At which strain along [001] under uniaxial stress does the density of TiGa (P4/mmm) reach 6.131 g/cm³, within 0.005 g/cm³? Calculations with PBE in GPAW 26.7.0 answer this. The data set covers -2.4, -1.2, 0, +1.2 and +2.4 % and no other settings.

The search begins at 0 %, with a result of 6.174 g/cm³.
The last value was too high. It is known that stretching a crystal usually lowers its density. The next run therefore uses +1.2 %, and the result is 6.147 g/cm³.
By a straight line through the last two points, the target lies at about +1.9 %. Nearest setting: +2.4 %. Result: 6.120 g/cm³.
The results for +1.2 % and +2.4 % lie on either side of 6.131 g/cm³. No setting lies between them. Neither result is within the tolerance. The best one is +2.4 %, which gives 6.120 g/cm³. A straight line gives about +1.9 % for the target.